# Finding the pressure that sets the volume per atom of CaZn2As2 (P-3m1)

For CaZn2As2 (P-3m1), we search for the pressure that gives a volume per atom of 19.732 Å³ within 0.080 Å³. The runs use r2SCAN in GPAW 26.7.0. Calculations are available only at 0, 2, 4 and 6 GPa.

At 0 GPa, the result is 20.832 Å³.

So far the value is too high. The next setting is 4 GPa, chosen because pressure lowers the volume per atom. It gives 19.721 Å³.

It matches the target of 19.732 Å³ within the tolerance. No further runs are needed.